This section finds the share of S replaced by Se giving MgHgS2 (R3m) a volume per atom of 24.844 Å³, within 0.200 Å³, using PBE calculations in Quantum ESPRESSO 7.5. Runs exist for 0, 16.7, 83.3 and 100 % only. Other settings are not covered.

Run 1: 100 %, result 28.774 Å³. Result of the first run, at an extreme setting: too high. Settings on one side are therefore excluded, and 16.7 % is run next. It gives 25.559 Å³. The previous step was too small. Going further, to 0 %, gives 24.952 Å³. That lies within the tolerance, so no further runs are made.

The runs described above are listed below in the order in which they were made.

```
share replaced (%)	volume per atom (Å³)
100	28.774
16.7	25.559
0	24.952
```